This search looks for the biaxial strain in the (001) plane that brings the density of SnO2 (rutile) to 6.291 g/cm³ within 0.010 g/cm³. All runs use PBE in CP2K 2026.2. Runs are possible only at the following settings: 0, +1, +2 and +3 %.

At 0 %, the first result is 6.476 g/cm³.
So far the result is too high. It is known that stretching a crystal usually lowers its density. Following this, the search moves to +2 % and obtains 6.298 g/cm³.
With this result inside the tolerance, no further runs are needed.